**Which thickness of a film with (001) faces gives the wanted surface energy for ZrAs2 (Pnma)**

This search looks for the thickness of a film with (001) faces that gives ZrAs2 (Pnma) a surface energy of 1.168 J/m². The tolerance is 0.010 J/m². Each run uses PBE in VASP 6.6.1. The search is limited to 4.6, 9.1, 13.7 and 18.2 Å. Runs cannot be made at any other setting.

The opening run uses 13.7 Å. It yields 1.200 J/m². The value is above the target. One run does not show which way to go. So a second run is made at 4.6 Å, giving 0.955 J/m². Between 4.6 Å and 13.7 Å, the value passes the target. The run at 9.1 Å splits that range. It yields 1.170 J/m². Result at 9.1 Å: 1.170 J/m². It meets the target. The search needed three runs.